Target: a density of 7.929 g/cm³, give or take 0.200 g/cm³. Candidates: 11 crystals that contain calcium. Method: PBEsol in VASP, one crystal per run.

Known beforehand, the mean atomic mass of the candidates:

```
candidate	structure	mean atomic mass (u)
CaCd2S3	Cmmm	60
Ca3BN3	P4/mmm	25
CaBr2	Pnnm	67
CaCuBi	P6_3/mmc	104
Ca2ScPO6	I4/m	25
SrCaTi2O6	Imm2	32
Ca3MgF8	Pm-3m	25
Ca2GaCuTe4	I-42m	90
CaPd2Si2	Fmmm	62
CsKCa2P2	Pmmm	52
CaAg5	P6/mmm	97
```

In earlier results for crystals that contain calcium, mean atomic mass and density mostly rise together: a higher mean atomic mass, a higher density. That tells us where to look.

1. Starting with Ca2ScPO6, we get a density of 4.032 g/cm³.
2. The result is below the target, so we move to a higher mean atomic mass. CaAg5 has 97 u and gives 7.981 g/cm³.

That settles it. This crystal is the one looked for.